Sought: which of 10 crystals of space group Immm that contain nitrogen has a lattice parameter a of 3.1389 Å, within 0.0200 Å. The lattice parameter a is calculated with PBEsol in GPAW 26.7.0, one candidate at a time. Each candidate's mean atomic mass is known from the start. The values are as follows.

```
candidate   mean atomic mass (u)
Zr2Hf2TiN5                  65.7
Ti2NbN3                     38.4
Hf2TiV2N5                   57.7
Zr2TiN3                     45.4
Sc2AlN3                     26.5
Hf2Nb3CN4                   70.4
Hf2TeN2                    102.5
HfIn2N3                     75.0
Hf2SeN2                     92.8
Hf2SN2                      83.4
```

The choice was guided by earlier results for crystals of space group Immm that contain nitrogen: where the mean atomic mass is higher, the lattice parameter a is mostly larger as well. The first candidate is Sc2AlN3, with a lattice parameter a of 3.0598 Å. Below target, so the next candidate has a higher mean atomic mass: Ti2NbN3 at 38.4 u, giving 3.0079 Å. Against the rule of thumb, Ti2NbN3 moved the result away from the target. Clearly the mean atomic mass is not the only factor, and the search goes on. To bring the result up, Zr2TiN3 is calculated next, with a higher mean atomic mass of 45.4 u. It gives 3.1442 Å. This crystal meets the target. The search was completed in three runs.